The task for CdSe (zinc blende) is to find the thickness of a film with (110) faces that brings its electron affinity to 4.740 eV, within 0.030 eV, using LDA calculations in PySCF. Relaxation of the structures was done separately, with r2SCAN, ahead of these runs. Of all possible settings, only 4.4, 6.6, 8.8 and 11 Å can be used in a run.

A first run is made at 8.8 Å and gives 4.626 eV. This falls short of the target, but a single result does not fix the direction, so the second calculation is placed at 6.6 Å. It comes out at 4.439 eV. Since the value moved the wrong way, 11 Å, on the other side, is tried next and gives 4.734 eV. That is within tolerance, so the search stops here.